# Finding a wanted effective electron mass among crystals of three elements

Among 11 crystals of three elements, you look for an effective electron mass of 0.54 mₑ, with a tolerance of 0.03 mₑ. The calculations run one by one in SIESTA 5.4.2 with PBE. We start from known values. The next table gives the band gap of each candidate from earlier work.

```
candidate  structure  band gap (eV)
YGaO3           C2/m            2.7
NbAg3S4        P-43m            1.7
LiAg3Br4        C2/m            1.5
ScIn2N3        P-3m1            0.9
Ge5SnN8           Pm            1.1
ScIn3N4           Cm            0.7
ZnCd3Se4        P3m1            0.7
B4PN3             Cm            1.4
YGa2N3            Cm            1.0
NaPN2          I-42d            4.5
Zn5Cd3S8        P3m1            1.4
```

Past results for crystals of three elements guide the search. In these crystals a larger band gap mostly means a larger effective electron mass. The first candidate is YGa2N3, and its effective electron mass comes out as 0.15 mₑ. Too low, so you choose YGaO3, whose band gap is larger at 2.7 eV. The calculation gives 0.39 mₑ. From a linear estimate, the target sits at a band gap of about 3.8 eV. NaPN2, with 4.5 eV, is the nearest candidate left and gives 0.95 mₑ. The search ends here without a match. The results so far and the rule that guides the search place the band gap of the wanted crystal between 2.7 eV and 4.5 eV, but none of the untried candidates lies in that range. The closest result is that of YGaO3, at 0.39 mₑ.